### Crystals that contain tin: selection by melting point

Among 9 crystals that contain tin, one is sought whose melting point equals 1523.19 K within 10.00 K. Each candidate is calculated in turn with PBEsol in Quantum ESPRESSO 7.5. Melting was simulated with a machine-learned potential, and the result corrected to PBEsol.

Values of the formation energy for the candidates are known from earlier calculations and are collected below.

```
candidate    structure  formation energy (eV/atom)
CdCu2SnSe4       I-42m                      -0.335
Cu2HgSnSe4       I-42m                      -0.252
Ag2HgSnSe4       I-42m                      -0.201
Pd3Sn       Cu3Au type                      -0.547
ZnSnAs2          I-42d                      -0.147
Cu2ZnSnS4        I-42m                      -0.491
SnTe         rock salt                      -0.298
CdSnAs2          I-42d                      -0.087
Cu2ZnSnSe4       I-42m                      -0.360
```

Among crystals that contain tin, a higher formation energy has mostly gone with a lower melting point in earlier results, and the search makes use of this.

1. Starting with CdCu2SnSe4, the search obtains a melting point of 738.24 K.
2. The value falls short of the target. The next choice is Pd3Sn, which has a lower formation energy of -0.547 eV/atom, and the calculation gives 1527.67 K.

This crystal meets the target of 1523.19 K within the tolerance, and the search ends after two runs.